Which pressure brings the lattice parameter a of SnPb4Se2S3 (I4/mmm) to 4.126 Å, give or take 0.004 Å? The answer comes from PBEsol calculations in VASP 6.6.1. The data set covers 0, 1, 2 and 4 GPa and no intermediate settings.

Starting at 0 GPa gives a value of 4.214 Å.

So far the result is too high, and pressure usually shortens the lattice parameters. This points to 1 GPa as the next setting. It gives 4.190 Å.

By a linear estimate from the last two runs, the target lies at about 3.7 GPa. Running at 4 GPa, the nearest available setting, gives 4.128 Å.

Since this lies within the tolerance of the target, no further runs are needed.

For reference, the runs described above appear in the following table in the sequence in which they were performed.

| pressure (GPa) | a (Å) |
|---|---|
| 0 | 4.214 |
| 1 | 4.190 |
| 4 | 4.128 |